Finding a crystal with a set density among crystals that contain phosphorus

Among 16 crystals that contain phosphorus, we look for one with a density of 16.028 g/cm³ within 0.400 g/cm³. r2SCAN calculations in VASP handle one candidate after the other.

Each candidate comes with a known mean atomic mass, listed below.

| candidate | structure | mean atomic mass (u) |
|---|---|---|
| BP | NiAs type | 21 |
| GaP | rock salt | 50 |
| NaFe2P2 | P-3m1 | 39 |
| AlP | P6_3/mmc | 29 |
| Ga2AsP | P1 | 61 |
| WP | Pnma | 107 |
| InP | P6/mmm | 73 |
| Al4SbP3 | P-4m2 | 40 |
| AlP | zinc blende | 29 |
| B4Bi3P | I-42m | 88 |
| Ga4SbP3 | P-4m2 | 62 |
| Ga4P3N | Cm | 48 |
| Ir2P | antifluorite | 138 |
| GaP | Cmcm | 50 |
| NbP | P4/nmm | 62 |
| CoP | P4/mmm | 45 |

The search draws on a trend from earlier results: crystals that contain phosphorus with a higher mean atomic mass mostly have a higher density.

First, we calculate Ga2AsP and obtain 4.747 g/cm³. That is too low, so the next candidate has a higher mean atomic mass: Ir2P, at 138 u. It gives 16.075 g/cm³. This crystal meets the target, and the search ends.